Among 10 crystals that contain sulfur, I looked for one with a band gap of 4.5 eV within 0.1 eV, calculating the band gap with EV93 in VASP for one candidate at a time. For the geometries, I used structures relaxed beforehand with a different method, HSE06.

The mean atomic mass of each candidate is already known and is listed in the table below.

| candidate | structure | mean atomic mass (u) |
|---|---|---|
| Sc4ZnAs4S | R3m | 57.7 |
| Li2SeC2SN2 | P1 | 22.1 |
| AgGaS2 | I-42d | 60.4 |
| Mg2InCuS4 | I-42m | 44.4 |
| AlAgS2 | I-42d | 49.7 |
| ZnGa4As4S | R3m | 67.6 |
| CaCu2S2 | P-3m1 | 46.3 |
| CuInS2 | I-42d | 60.6 |
| Cu2SiS3 | Cmc2_1 | 41.9 |
| ZnIn4As4S | R3m | 85.6 |

Earlier results for crystals that contain sulfur show that those with a higher mean atomic mass mostly have a smaller band gap. I used this trend to guide the choice of candidates. I started the search with AgGaS2, whose band gap came out as 1.7 eV. With the result too low, I selected Li2SeC2SN2, which has a lower mean atomic mass of 22.1 u. It yielded 4.5 eV. This matches the target of 4.5 eV within the tolerance, so the search ended here after two runs.